This record addresses the following question: at which share of Pb replaced by Sn does the lattice parameter a of PbTe (rock salt) reach 6.338 Å, within 0.009 Å? The answer is determined by calculations with SG4 in VASP. The search is restricted to the computed settings, namely 0, 25, 50, 75 and 100 %.

The run at 75 %, the first of the series, gives 6.293 Å. The value is lower than required. A second run, at 25 %, is needed to see which way it changes, and it gives 6.380 Å.

A straight line through the last two runs reaches the target at about 49 %. The nearest available setting is 50 %, which gives 6.337 Å. With this result the target of 6.338 Å is met within the tolerance, and the search ends.